**Looking for the right maximum atomic spin moment among films that contain chromium**

Out of 15 films that contain chromium, which one comes to a maximum atomic spin moment of 2.78 μB, within 0.08 μB? We check the candidates one after another with PBEsol in GPAW.

Earlier calculations already give the mean nearest-neighbour distance of each candidate, as listed below.

```
candidate,crystal structure,film,mean nearest-neighbour distance (Å)
VCrSe2(10-10),P-3m1,6.3 Å,2.46
CrNiAs2(11-20),–,"7 Å, Cr at the surface",2.39
CrFeTe2(10-10),P-3m1,3.5 Å,2.63
VCr2O6(001),P4_2/mnm,8.6 Å,1.79
CrCuSe2(11-20),R3m,5.5 Å,2.37
NaCrSe2(11-20),R-3m,5.6 Å,2.56
CrCdTe2(010),R3m,8.9 Å,2.68
CrAlCo2(110),Heusler,4.0 Å,2.28
CrPbO4(010),Cmmm,6.7 Å,1.95
NbCrSi4(0001),–,"9 Å, Cr at the surface",2.50
CrPtSbAs(10-10),–,"7 Å, As at the surface",2.61
ZnCrTe2(11-20),R-3m,3.9 Å,2.59
CrPtTe4(10-10),P-3m1,10.3 Å,2.62
NaCrS2(11-20),P-3m1,3.5 Å,2.38
Cr3Se4(001),C2/m,11.2 Å,2.44
```

Earlier results for films that contain chromium offer a useful guide: those with a larger mean nearest-neighbour distance mostly have a larger maximum atomic spin moment as well.

First up is CrAlCo2(110), and its maximum atomic spin moment is 0.00 μB.

The result is below the target, so we turn to a crystal with a larger mean nearest-neighbour distance, namely CrCdTe2(010) (2.68 Å), which gives 3.25 μB.

The last two results, joined by a straight line, reach the target at a mean nearest-neighbour distance of about 2.62 Å. Among the remaining crystals, CrPtTe4(10-10) is nearest with 2.62 Å, giving 2.75 μB.

So this is the crystal we set out to find, and it took three runs to get there.